Tuning of BeO (zinc blende) toward a target density by means of the biaxial strain in the (110) plane

The question addressed here is which biaxial strain in the (110) plane yields a density of 2.998 g/cm³ for BeO (zinc blende), within 0.010 g/cm³. It is answered by r2SCAN calculations in VASP 6.6.1. Only the settings -1, 0, +1 and +2 % could be sampled in the runs.

The initial run is performed at 0 % and gives 3.024 g/cm³. Because stretching a crystal usually lowers its density, and the current value is too high, the search was moved to +2 %. There, 2.928 g/cm³ was obtained. A straight line through the last two results reaches the target at about +0.5 %. The nearest available setting, +1 %, gives 2.976 g/cm³. No setting was found within the tolerance. The target, 2.998 g/cm³, falls between the values for the neighbouring settings 0 % and +1 %, of which +1 % comes closest with 2.976 g/cm³. A straight line between them gives the target at approximately +0.5 %.